Which of 10 sheets that contain tin has an ionisation energy of 4.29 eV, to within 0.04 eV? The ionisation energy is obtained candidate by candidate from LDA calculations in Quantum ESPRESSO. The crystal structures were relaxed beforehand with rev-vdW-DF2.

The table below lists the band gap of each candidate, taken from earlier calculations.

```
candidate          form  band gap (eV)
GeSnTe2    single layer          0.709
GeSnO2     single layer          1.702
Sn2TeSe    single layer          0.343
GeSnS2         2 layers          0.811
CdSnCl4        2 layers          2.769
GeSnSe2        2 layers          0.745
SnBiSbTe4  single layer          0.650
SnPbO2         4 layers          0.859
SnO        single layer          2.941
PtSnSe4    single layer          0.719
```

Earlier calculations on sheets that contain tin indicate that band gap and ionisation energy mostly rise together: a larger band gap usually accompanies a higher ionisation energy. The candidates are chosen accordingly. For the first candidate, GeSnO2, the calculation gives 5.86 eV. A result above the target calls for a crystal with a smaller band gap. The next candidate, Sn2TeSe (0.343 eV), gives 4.32 eV. This crystal thus meets the target of 4.29 eV within the tolerance and ends the search after two runs.